**Matching a required minimum direct gap among crystals that contain oxygen**

The search is for a crystal among 10 crystals that contain oxygen whose minimum direct gap is 2.3 eV, within 0.1 eV. Candidates are calculated one at a time with PBE in SIESTA 5.4.2.

The formation energy of every candidate is known from previous calculations and is collected in the following table.

| candidate | formation energy (eV/atom) |
|---|---|
| KSrLaWO6 (F-43m) | -2.68 |
| GeSnO3 (Cm) | -1.31 |
| SrLaAlO4 (I4mm) | -3.21 |
| Mg2HfSnO6 (I4/m) | -2.31 |
| Sr3ZrSn2O9 (Cmmm) | -2.66 |
| LiTa2CuO6 (R32) | -2.39 |
| ScAlSi2O7 (C2) | -2.96 |
| ScZnGaO4 (R3m) | -2.35 |
| BaSrHf2O6 (Amm2) | -3.40 |
| Zn5CdO6 (P3m1) | -1.49 |

The choice of candidates rests on earlier results for crystals that contain oxygen: in these, a higher formation energy usually comes with a smaller minimum direct gap.

1. First, GeSnO3 is calculated. Its minimum direct gap comes out as 0.5 eV.
2. To raise the value, a crystal with a lower formation energy is needed. Mg2HfSnO6, with -2.31 eV/atom, gives 2.1 eV.
3. By a linear estimate, a formation energy of about -2.44 eV/atom should meet the target. Among the remaining crystals, LiTa2CuO6 lies nearest with -2.39 eV/atom. Its result is 1.0 eV.
4. The value for LiTa2CuO6 departs from the target, which the rule of thumb did not predict. The formation energy is thus not all that counts, and the search proceeds. To raise the value, a crystal with a lower formation energy is needed. ScAlSi2O7, with -2.96 eV/atom, gives 4.6 eV.
5. A linear estimate from the last two results places the target near a formation energy of -2.60 eV/atom. The closest remaining candidate is Sr3ZrSn2O9, at -2.66 eV/atom, which yields 2.3 eV.

The result agrees with 2.3 eV within the tolerance, which identifies this crystal as the one sought.